The aim is a crystal with a minimum direct gap of 1.3 eV, within 0.2 eV, chosen from 14 crystals that contain aluminium. Candidates are calculated one by one with GLLB-SC in GPAW. These values rest on structures that had already been relaxed, using PBEsol rather than the present method.

The following table gives the mean atomic mass of the candidates, which is known beforehand.

\begin{tabular}{lrr}
\hline
candidate & structure & mean atomic mass (u) \\
\hline
Al3InP4 & Amm2 & 40.0 \\
Al4Ga4AsP7 & P3m1 & 42.4 \\
Al3GaSb4 & Cm & 79.7 \\
AlN & wurtzite & 20.5 \\
Al5GaP6 & Cm & 32.5 \\
AlB2N3 & P3m1 & 15.1 \\
Al2SiGeO7 & Cm & 24.2 \\
ScAl2N3 & P3m1 & 23.5 \\
AlAgTe2 & I-42d & 97.5 \\
GaAlN2 & P4/mmm & 31.2 \\
AlInAsP & R3m & 61.9 \\
GaAlSb2 & R3m & 85.1 \\
Sc2Al3Ga2N7 & Cm & 29.2 \\
AlInAs2 & I-42d & 72.9 \\
\hline
\end{tabular}

Within crystals that contain aluminium, earlier results point to a trend: the mean atomic mass and the minimum direct gap mostly move in opposite directions. I choose the next candidate with this in mind. Starting with Sc2Al3Ga2N7, I get 4.2 eV. That is too high, so I turn to a crystal with a higher mean atomic mass: AlInAs2, at 72.9 u. It gives 1.7 eV. From a linear estimate based on the last two results, the target should lie near a mean atomic mass of 79.9 u. The closest remaining candidate is Al3GaSb4 (79.7 u). It gives 1.4 eV. This is close enough to the target of 1.3 eV, so I stop here with this crystal after three runs.